Which of 16 crystals that contain magnesium has a band gap of 3.3 eV, within 0.2 eV? The candidates were calculated one at a time with PBEsol in Quantum ESPRESSO to answer this. The crystal structures used here had been relaxed beforehand with PBE. Each candidate's mean atomic mass, available before the search, appears in the table below.

```
candidate     structure  mean atomic mass (u)
MgFeO3              R-3                 25.63
MgZnCdTe3          P3m1                 97.48
MgF2             rutile                 20.77
MgAlGaO4            R3m                 26.43
MgV2O4           spinel                 27.17
MgZnCd2Te3Se         Pm                 97.03
Mg2As2O7           C2/m                 28.22
Mg4PdO6            R-3c                 27.24
MgZn4O5            R-3m                 36.58
MgMoH2O5            P-1                 22.47
Mg3Cd5Te8          Amm2                103.49
LiMg2Ag3          P-3m1                 63.19
Mg3ZnO4           Pm-3m                 25.29
Mg2In3Ag3         P-6m2                 89.58
MgZn2O3          P6_3mc                 33.84
MgZn2TeS2          Imm2                 57.80
```

For crystals that contain magnesium, previous results indicate that the band gap is mostly smaller when the mean atomic mass is higher, and the search made use of this.

Starting with MgZn4O5, the calculation yields 1.2 eV. The value is too low, which points to a crystal with a lower mean atomic mass, and MgF2, whose mean atomic mass is 20.77 u, yields 6.7 eV. Drawing a straight line through the last two points gives a mean atomic mass of roughly 30.54 u for the target, and the nearest remaining candidate, Mg2As2O7 (28.22 u), yields 3.2 eV. This is the crystal that was sought, and the search ends here.